Suppose we need the in-plane stress of Gd2MoSiO8 (I-4) to be −1.907 GPa, within 0.300 GPa. We find the biaxial strain in the (001) plane that achieves this by calculating with CHGNet 0.3.0 in the chgnet package at one setting after another. Runs were not possible at arbitrary settings. We could use -1.5, -0.75, +0.75 and +1.5 % and no others.

We begin at +1.5 % and obtain 3.041 GPa.

The result so far is too high. Since more stretching needs more tensile stress, the next setting should lie on the side that corrects this, so we ran −0.75 %, which gave −1.746 GPa.

That is close enough to the target of −1.907 GPa, and no further runs were needed. In total the search took two runs.